## Crystals that contain silver with a given elastic constant C13

Target: an elastic constant C13 of 49.6 GPa (within 3.0 GPa) among 13 crystals that contain silver. Candidates are calculated one at a time with PET-MAD-S 1.6 using UPET. The following values of formation energy come from earlier calculations on the candidates.

\begin{tabular}{lr}
\hline
candidate & formation energy (eV/atom) \\
\hline
MgAgP (P4/nmm) & -0.35 \\
GaAgSn (R3m) & 0.18 \\
NaAgAs (P6\_3/mmc) & -0.21 \\
K5AgTe3 (P-62m) & -0.98 \\
V4Ag5 (I4/mmm) & 0.23 \\
CuAg2Sn (P3m1) & 0.21 \\
Zn2In3Ag3 (P-6m2) & 0.03 \\
AgAuSn (R3m) & 0.09 \\
Ag4AsCl (R-3m) & -0.01 \\
LiAgH2 (R-3m) & -0.02 \\
AgIr2W (P4/mmm) & -0.01 \\
In2AgBiSe2 (I-4m2) & -0.32 \\
ZnInAg6 (P4/mmm) & -0.02 \\
\hline
\end{tabular}

In earlier results for crystals that contain silver, those whose formation energy is higher mostly have a higher elastic constant C13. The selection follows this rule, restricted to crystals that contain silver. The first candidate is V4Ag5, with an elastic constant C13 of 95.9 GPa. This is too high, so a crystal with a lower formation energy is next: NaAgAs, with −0.21 eV/atom. It gives 47.7 GPa. This matches the target of 49.6 GPa within the tolerance, so the crystal is the one looked for.